Search over biaxial strain in the (0001) plane for the density of CaY2CrO6 (R-3)

At which biaxial strain in the (0001) plane does the density of CaY2CrO6 (R-3) reach 4.88 g/cm³, within 0.01 g/cm³? Calculations with PBEsol in GPAW answer this. The data set covers -3, -2, -1 and 0 % and no other settings.

We start at −3 %. This gives 5.09 g/cm³.
The current value is too high. The next setting is −1 %, because stretching a crystal usually lowers its density. The result is 4.95 g/cm³.
The last two runs give a linear estimate of about 0.0 %. The next run is at 0 %, the nearest available setting. It gives 4.88 g/cm³.
The result is within the tolerance, so no further run is needed.

All runs from this search are listed below in the order they were made.

<table>
<tr><th>strain (%)</th><th>density (g/cm³)</th></tr>
<tr><td>−3</td><td>5.09</td></tr>
<tr><td>−1</td><td>4.95</td></tr>
<tr><td>0</td><td>4.88</td></tr>
</table>